Here we search for the biaxial strain in the (11-20) plane that brings the band gap of Zn2SeS (P3m1) to 2.28 eV, to within 0.03 eV. Each trial is a calculation with HSE06@PBE in GPAW. The geometry of each crystal was taken from a previous relaxation, which used r2SCAN as its method. Only 0, +1, +2 and +3 % are available as settings for the runs, and any answer must be chosen from among them.

At +1 %, the starting point of the search, the result is 2.36 eV. That lies above the target, and one run alone cannot tell us the direction. A second run at +2 % gives 2.21 eV. Since +1 % and +2 % are neighbours and the target 2.28 eV lies between their results, there is nothing left to try, and neither result is close enough. The best we can offer is +2 %, with 2.21 eV. A straight line through the two results reaches the target at roughly +1.5 %.